# Finding the biaxial strain in the (0001) plane that gives NaCNO (R3m) a target maximum zone-centre phonon frequency without LO shift

Calculations with PBEsol in VASP 6.6.1 are used to find out at which biaxial strain in the (0001) plane the maximum zone-centre phonon frequency without LO shift of NaCNO (R3m) equals 2262.03 cm⁻¹, to within 1.00 cm⁻¹. Only the settings -2.4, -1.2, 0, +1.2 and +2.4 % can be computed.

A first run is made at 0 %. It gives 2267.77 cm⁻¹. The value is too high. Since one run alone does not tell which direction lowers it, a second run follows at +2.4 %, giving 2255.10 cm⁻¹. A straight line through the last two runs reaches the target at about +1.1 %. The nearest available setting is +1.2 %, which gives 2261.85 cm⁻¹. This value matches 2262.03 cm⁻¹ within the tolerance, which ends the search.

For reference, the following table gives each run in sequence, as it was performed.

| strain (%) | max. phonon at Γ, no LO shift (cm⁻¹) |
|---|---|
| 0 | 2267.77 |
| 2.4 | 2255.10 |
| 1.2 | 2261.85 |